Target: a lattice parameter b of 17.0082 Å for W2MoSe2S4 (single layer), within 0.0600 Å, reached by adjusting the share of S replaced by Te. Each run is a revTPSS calculation in VASP. Only the settings 0, 25, 50, 75 and 100 % can be used for runs.

First, 0 % is tried, giving 16.5593 Å. The result from the first run, made at one end of the settings, is too low. The search is thus confined to one side, and 25 % follows. The value obtained is 16.7889 Å. A straight line through the two latest results meets the target at about 49 %. The setting 50 % is taken as nearest and gives 16.9989 Å. This is within the tolerance of the target, and the search ends.

All runs described above are listed below in the order in which they were made.

```
share replaced (%)    b (Å)
0                   16.5593
25                  16.7889
50                  16.9989
```